Tuning the minimum direct gap of Li2BrCl (P3m1) by thickness of a film with (11-20) faces

For Li2BrCl (P3m1) I looked for the thickness of a film with (11-20) faces that gives a minimum direct gap of 6.800 eV, accepting a deviation of up to 0.020 eV. The calculations were done with HSE06 in VASP. All structures used here had already been relaxed with PBEsol. Runs are available only at 4, 8, 12 and 16 Å.

The first run, at 8 Å, gives 6.532 eV. Too low. A single run gives no direction, so I added a run at 16 Å and got 6.483 eV. The change went the wrong way, so the next setting is 4 Å, on the opposite side. It yields 6.789 eV. This is close enough to the target of 6.800 eV, and the search ends after three runs.